The goal is a volume per atom of 30.56 Å³, within 0.05 Å³, for ThSb2 (P4/nmm). The setting to adjust is the biaxial strain in the (110) plane, and each run uses PET-OMat-S in UPET 0.3.1. Runs can only be set up at the following settings: -0.75, 0, +0.75 and +1.5 %.

Starting at 0 %, the result is 29.87 Å³.

So far the result is too low, and it is known that stretching a crystal usually gives it more volume. The search therefore continues with +1.5 % and obtains 30.54 Å³.

Since this is within the tolerance, no further runs are needed. In total the search took two runs.